The question is which of 12 crystals that contain silicon has a phonon-limited resistivity at 300 K equal to 12.1 μΩ cm to within 2.0 μΩ cm. Candidates are calculated one after another with r2SCAN, using the unnamed plane-wave code.

Table: Drude plasma energy of each candidate, taken from earlier calculations.

```
candidate     structure  Drude plasma energy (eV)
Zr3MoSi2           Fmm2                     3.516
TiSi2              Cmcm                     3.311
Pt2SiGe            P4mm                     4.703
SiTe2         CdI2 type                     3.479
TaSiP            P4/nmm                     2.613
NbWSi2Ge2          Cmmm                     4.252
ScTiSi           P4/nmm                     2.652
CoPtSi     half-Heusler                     6.296
TiTaSi4            F222                     4.350
HfTa3Si2           Fmm2                     3.878
VMoSiC             P3m1                     3.721
TaWSi4           P4/mmm                     3.938
```

Earlier results for crystals that contain silicon show that those with a higher Drude plasma energy mostly have a lower phonon-limited resistivity at 300 K. This guides the choice of candidates. Run 1, TaSiP: 43.1 μΩ cm. Above target. Selecting a higher Drude plasma energy: Zr3MoSi2, Drude plasma energy 3.516 eV, result 40.9 μΩ cm. The value is too high. TiTaSi4, with its higher Drude plasma energy of 4.350 eV, is calculated next and yields 11.9 μΩ cm. This crystal meets the criterion, which concludes the search.